Using MACE-MPA-0 in MACE, we calculate the mean nearest-neighbour distance of 14 crystals that contain nickel one at a time until one comes to 2.658 Å, within 0.020 Å. The mean atomic mass of each candidate is already known and is listed below.

```
candidate,mean atomic mass (u)
LaNiO3 (R-3c),49
Al6CoNiRu4 (Cmmm),57
In2NiAg (P2/m),99
Fe6NiPt (P4/mmm),74
BaSrNi2S6 (P-3m1),53
Mg4Ni3 (C2/m),39
FeCoNi6 (Pmm2),58
NiCu2SnS4 (I-4),54
TiInNi2 (Heusler),70
NiSnC (half-Heusler),63
Ti2Co2NiSi4 (P3m1),43
BaNi2BiAs (I4mm),108
FeNi6Pt (Pmm2),75
NiPd2Pt (R3m),117
```

Among crystals that contain nickel, a higher mean atomic mass has mostly gone together with a larger mean nearest-neighbour distance in earlier results. This helps us decide which candidate to try.

1. We start with NiCu2SnS4, which gives 2.272 Å.
2. The result is below the target, so we pick a crystal with a higher mean atomic mass. BaNi2BiAs, at 108 u, gives 2.647 Å.

This is the crystal we were looking for, and the search ends here.